Problem: which of 12 films with (110) faces has an electron affinity of 3.463 eV, within 0.070 eV? The electron affinity is calculated with r2SCAN in VASP 6.6.1, one candidate at a time. Earlier calculations give the band gap for each candidate, as listed below.

| candidate | crystal structure | film | band gap (eV) |
|---|---|---|---|
| ZnS(110) | zinc blende | 3.8 Å | 3.34 |
| MgSe(110) | zinc blende | 6.3 Å | 3.17 |
| WSnO4(110) | I4_1md | 4.8 Å | 3.74 |
| BN(110) | zinc blende | 6.4 Å | 2.83 |
| NaI(110) | rock salt | 11.3 Å | 3.92 |
| SnC(110) | zinc blende | 7.2 Å, H-capped | 2.41 |
| ThPdSn(110) | half-Heusler | 9.5 Å | 0.24 |
| NaNO2(110) | Imm2 | 5.9 Å | 3.11 |
| GeSn(110) | zinc blende | 10.8 Å, H-capped | 0.77 |
| ZrGeTe4(110) | Cmc2_1 | 11.6 Å | 0.62 |
| YPtSb(110) | half-Heusler | 4.6 Å | 0.23 |
| Ga3AsN2(110) | Cmc2_1 | 10.3 Å | 1.54 |

Earlier results for films with (110) faces show that those with a larger band gap mostly have a smaller electron affinity. This guides the choice of the next candidate.

We start with Ga3AsN2(110). The result is 4.093 eV. Too high. Next is a crystal with a larger band gap, namely BN(110) (2.83 eV), which gives 3.956 eV. Since the value exceeds the target, we move to a larger band gap and take NaI(110), whose band gap is 3.92 eV. The result is 1.923 eV. A straight line through the last two results puts the target at a band gap of about 3.09 eV. Of the remaining candidates, NaNO2(110) comes nearest (3.11 eV). It gives 2.972 eV. After four runs, the search stops here. The rule and the results so far place the band gap of the wanted crystal between 2.83 eV and 3.11 eV. No untried candidate has a band gap in that range. The closest value came from NaNO2(110), with 2.972 eV.